At which biaxial strain in the (0001) plane does the density of WC (WC type) reach 16.1 g/cm³, within 0.1 g/cm³? Calculations with PBEsol in GPAW 26.7.0 answer this. Runs can be performed at -1, -0.5, 0, +0.5 and +1 % and at no other setting.

A first run at 0 % yields 15.8 g/cm³.

The current value is too low. It is known that stretching a crystal usually lowers its density, so the search moves to -0.5 % and obtains 15.9 g/cm³.

A linear estimate from the last two runs puts the target near -1.50 %. The closest setting available is -1 %, which gives 16.1 g/cm³.

The result is within the tolerance, so the search stops here, after three runs.